The question here is at which biaxial strain in the (010) plane the volume per atom of HfSnPb2O6 (Pmm2) reaches 14.038 Å³, within 0.040 Å³. I answered it with PET-OMat-S calculations in UPET. I could run the calculations only at the following settings: -2, -1, 0, +1 and +2 %.

I began at 0 %, which gave 14.418 Å³. It is known that stretching a crystal usually gives it more volume. Because the current value was too high, this pointed to -2 % as the next setting, and the run there gave 14.059 Å³. Since this value lies within the tolerance, no further runs were needed, and the search took two runs in total.